Searching crystals of space group P-4m2 for a wanted band gap

Suppose we need a band gap of 0.483 eV, within 0.050 eV, and have 8 crystals of space group P-4m2 to choose from. Using PBEsol+U in Quantum ESPRESSO 7.5, we calculate the band gap of one candidate after another.

Each candidate's mean atomic mass is already available:

| candidate | mean atomic mass (u) |
|---|---|
| Al3AuAs2Se2 | 73.21 |
| Zn2SeS | 60.45 |
| Zn3CdSe4 | 78.05 |
| Al3CuAs2Se2 | 56.53 |
| ZnHgSe2 | 105.98 |
| MgZn3Se4 | 67.04 |
| MgZnO2 | 30.42 |
| Zn3HgSe4 | 89.08 |

For crystals of space group P-4m2, earlier results suggest that the band gap is mostly smaller when the mean atomic mass is higher. We let this guide the search. The calculation for Zn2SeS, the first candidate, gives 1.638 eV. Too high. We pick a crystal with a higher mean atomic mass, Zn3HgSe4 (89.08 u), and get 0.474 eV. Zn3HgSe4 meets the target with 0.474 eV, after two runs.